A search among crystals of two elements for a given longitudinal speed of sound

We want to find, among 9 crystals of two elements, one whose longitudinal speed of sound is 6.05 km/s to within 0.08 km/s. Each candidate is calculated in turn with vdW-DF-cx in SIESTA. We already have the mean atomic mass for all candidates, and it is listed here.

```
candidate	structure	mean atomic mass (u)
VMn	CsCl type	53
Rh2Bi	antifluorite	138
CaS	rock salt	36
MgS	P6_3mc	28
NbIr3	Cu3Au type	167
GaN	wurtzite	42
Mg2Si	antifluorite	26
Si3Sn	P-4m2	51
Si3Ge	P-4m2	39
```

Among crystals of two elements, a higher mean atomic mass has mostly gone together with a lower longitudinal speed of sound in earlier results. We use this to choose the next candidate.

Starting with GaN, the longitudinal speed of sound is 7.40 km/s.

The target lies below this value. The next crystal should have a higher mean atomic mass, and Rh2Bi, at 138 u, is chosen. Its result is 3.89 km/s.

Because the result is too low, we choose Si3Sn next, whose mean atomic mass of 51 u is lower. Its value is 6.07 km/s.

This is the crystal we were looking for, so the search ends here, after three runs.